Among 13 crystals that contain cadmium, one is wanted with a volume per atom of 29.5 Å³, give or take 1.0 Å³. The volume per atom comes from PBE calculations in VASP 6.6.1, run for one candidate at a time.

To guide the choice, the mean atomic mass is known for all candidates:

```json
[
  {"candidate": "Mg2Cd3Te5 (I-4m2)", "mean atomic mass (u)": 102.38},
  {"candidate": "MgCd2Te3 (Immm)", "mean atomic mass (u)": 105.32},
  {"candidate": "CdTe (P4_2/mnm)", "mean atomic mass (u)": 120.00},
  {"candidate": "Cd2P (antifluorite)", "mean atomic mass (u)": 85.26},
  {"candidate": "CdBiO4 (P4/mmm)", "mean atomic mass (u)": 64.23},
  {"candidate": "Cd2I3 (P-6m2)", "mean atomic mass (u)": 121.10},
  {"candidate": "BeCd3Te4 (Pmn2_1)", "mean atomic mass (u)": 107.08},
  {"candidate": "Mg5CdSe6 (P-3m1)", "mean atomic mass (u)": 58.98},
  {"candidate": "CdSe (wurtzite)", "mean atomic mass (u)": 95.69},
  {"candidate": "Cd3O (P4/mbm)", "mean atomic mass (u)": 88.31},
  {"candidate": "CaCdF4 (P4/mmm)", "mean atomic mass (u)": 38.08},
  {"candidate": "MgCd3Te2 (R-3m)", "mean atomic mass (u)": 102.79},
  {"candidate": "BeCdO2 (Amm2)", "mean atomic mass (u)": 38.36}
]
```

For crystals that contain cadmium, earlier results point to a simple pattern: the mean atomic mass and the volume per atom tend to rise together. A higher mean atomic mass mostly means a larger volume per atom, and the choice follows from that.

The search starts with Cd2P, which gives 23.7 Å³. That is too low, so the next candidate has a higher mean atomic mass: Mg2Cd3Te5, with 102.38 u. It gives 35.5 Å³. A linear estimate based on the last two results gives a mean atomic mass of about 93.67 u. Since CdSe is nearest among those left, at 95.69 u, it is calculated next and gives 29.9 Å³. So this is the crystal in question, and the search stops after three runs.